This search fixes the biaxial strain in the (110) plane for which GaInCdSe4 (I-4) reaches a band gap of 0.894 eV, give or take 0.010 eV. Calculations: PBE, VASP 6.6.1. The setup allows runs at -4.5, -3, -1.5 and 0 % and at no other settings.

We start at 0 % and get 1.105 eV. Since the first run already uses an extreme setting and its value is too high, the search can only move one way. -3 % is next and gives 0.991 eV. From the last two runs a straight line gives roughly -5.6 %. We take -4.5 % as the nearest setting. Result: 0.891 eV. The result falls within the tolerance, and the search ends.

The following table collects the runs above in chronological order.

| strain (%) | band gap (eV) |
|---|---|
| 0 | 1.105 |
| -3 | 0.991 |
| -4.5 | 0.891 |